Searching crystals that contain potassium for a target formation energy

Among 14 crystals that contain potassium, we seek one with a formation energy of −0.96 eV/atom within 0.08 eV/atom. The calculations use PBEsol as implemented in VASP, one candidate at a time. Earlier calculations give the volume per atom of each candidate, as listed below.

```
candidate          structure  volume per atom (Å³)
K4CdBi2                 R-3m                  45.7
CsKS2                  P-62m                  34.4
K2MgZnF6               Fm-3m                  13.0
K2SnO3                  Pnma                  17.4
K7NaO4                 P-43m                  20.5
K4PI                    R-3m                  43.2
KLaHfRuO6              F-43m                  12.6
RbK3Na4Te4             P-43m                  39.1
K2NbCuO4               P-6m2                  15.4
RbK2Nb3O9               P3m1                  13.0
K2TaSbO6              P4/mmm                  12.6
KEuAg2As2              P-3m1                  24.4
KHgF3       cubic perovskite                  18.5
RbK3Se2               P6/mmm                  39.8
```

In earlier results for crystals that contain potassium, a larger volume per atom usually accompanies a higher formation energy. Candidates are chosen with this in mind.

1. The first candidate is K4CdBi2. Its formation energy comes out as −0.34 eV/atom.
2. Since the value is above the target, we try RbK3Na4Te4, with a smaller volume per atom of 39.1 Å³. This gives −0.90 eV/atom.

The target, −0.96 eV/atom, is thus met by this crystal. In total the search took two runs.